# Sr2TiBr2N2 (I4/mmm): adjusting pressure to reach a required lattice parameter a

At which pressure does the lattice parameter a of Sr2TiBr2N2 (I4/mmm) reach 4.0537 Å, within 0.0080 Å? This is answered by calculations with PBEsol in ABINIT. Runs can be carried out at 0, 5, 10, 15 and 20 GPa, and at no other setting.

A first calculation at 0 GPa gives 4.0997 Å. Result so far: too high. Physical basis for the next step: pressure usually shortens the lattice parameters. Next setting: 5 GPa, giving 4.0550 Å. Since this value is within the tolerance, no further run is needed. In total, the search took two runs.